## Setting the volume per atom of ZnPbS2 (R-3m) by variation of pressure

Task: find the pressure at which ZnPbS2 (R-3m) has a volume per atom of 20.26 Å³ (tolerance 0.08 Å³). Calculations are run with PET-OMat-S in UPET. Calculations can be carried out at 0, 2, 4 and 6 GPa and at no other settings.

At 0 GPa, 21.42 Å³ is obtained. Result so far: too high. It is known that pressure lowers the volume per atom. Accordingly, 4 GPa was run next and gave 20.26 Å³. This meets the target of 20.26 Å³ within the tolerance. No further runs were made.